### Finding the thickness of a film with (100) faces at which Mg3ZnO4 (I4/mmm) reaches a set electron affinity

For Mg3ZnO4 (I4/mmm), find the thickness of a film with (100) faces at which the electron affinity comes to 2.542 eV within 0.007 eV. Each run is a calculation with LDA in SIESTA 5.4.2. The crystal structures were relaxed beforehand with another method, PBE. The setting must be one of 4.3, 6.4, 8.5 and 10.7 Å, as no other runs are possible.

Run one is made at 8.5 Å and gives 2.575 eV.

Too high so far. A second run at 4.3 Å, needed to see the direction, gives 2.680 eV.

Wrong direction: the value moved away from the target, so 10.7 Å is tried on the other side and gives 2.543 eV.

This is within the tolerance, so the search ends here.